**Target minimum direct gap of InCuO2 (P6_3/mmc) and the corresponding pressure**

We require the pressure that brings the minimum direct gap of InCuO2 (P6_3/mmc) to 0.935 eV (tolerance 0.010 eV). Runs were made with ABINIT at the PBE level. Relaxed structures from PBEsol served as the starting point for these calculations. For this study, calculations are possible at 0, 2, 4 and 8 GPa and at no other setting.

We began at 0 GPa, which gives 0.741 eV. The initial run was made at a limit of the range, and its value is below the target. With only one side left to explore, the next run is 2 GPa. The result is 0.797 eV. On a linear estimate the target lies at roughly 6.9 GPa, so the next run was at 8 GPa. It gives 0.939 eV. That is close enough to the target, and the search stops at this point.